# Adjusting the biaxial strain in the (100) plane to set the in-plane stress of BaSrZr2O6 (Amm2)

This search aims to find the biaxial strain in the (100) plane at which BaSrZr2O6 (Amm2) attains an in-plane stress of −7.8 GPa, to within 0.7 GPa, using SevenNet-0+D3(BJ) calculations in SevenNet. Because the runs could be performed only at -2, -1, +1 and +2 %, the search for the wanted value is restricted to these settings.

Starting at +2 %, the calculation returns 5.5 GPa. The value so far was too high. Because more stretching needs more tensile stress, the next run used −1 %, which gave −3.5 GPa. A straight line through the last two runs reaches the target at about −2.4 %. The nearest available setting is −2 %, which gives −7.5 GPa. This meets the target of −7.8 GPa within the tolerance, and the search stops.